Among 10 films with (100) faces, a crystal with an ionisation energy of 5.2 eV, within 0.1 eV, is sought. Candidates are calculated one after the other with PBE in Quantum ESPRESSO.

The following table lists the band gap of the candidates, taken from earlier calculations.

| candidate | crystal structure | film | band gap (eV) |
|---|---|---|---|
| Al2O3(100) | Pbcn | 14.2 Å | 4.02 |
| Zn3SO2(100) | Imm2 | 3.5 Å | 2.52 |
| VPO4(100) | I-4 | 10.5 Å | 0.47 |
| ZrO2(100) | P4_2/mnm | 12.3 Å | 3.69 |
| TiO2(100) | I4_1/amd | 5.7 Å | 2.20 |
| Ga4In2SbAsP4(100) | – | 8 Å, Sb at the surface | 1.16 |
| YNbO4(100) | P2_1 | 15.6 Å | 2.79 |
| AlGa4P5(100) | I-4 | 13.1 Å | 1.23 |
| Ga5AsP4(100) | Imm2 | 7.9 Å | 1.26 |
| YScAlN3(100) | C2/m | 9.6 Å | 0.82 |

For films with (100) faces, it is known from earlier results that a larger band gap mostly goes with a higher ionisation energy. Candidates are chosen with this in mind.

A first calculation was made for YScAlN3(100), giving 3.2 eV. Since the result was too low, YNbO4(100) was chosen next for its larger band gap of 2.79 eV. A value of 6.8 eV was obtained. A linear estimate from the last two results places the target near a band gap of 1.91 eV. The closest remaining candidate is TiO2(100), at 2.20 eV, for which 6.9 eV was obtained. Contrary to the rule of thumb, TiO2(100) gave a value further from the target, which shows that the band gap does not decide the matter alone. The search was then continued. Since the result was too high, Ga4In2SbAsP4(100) was chosen next for its smaller band gap of 1.16 eV. A value of 5.0 eV was obtained. From a straight line through the last two points, the target is expected at a band gap of about 1.27 eV. The run was made for Ga5AsP4(100), whose band gap of 1.26 eV is closest, giving 5.3 eV. Since this crystal meets the target, it is taken as the result of the search, which required five runs.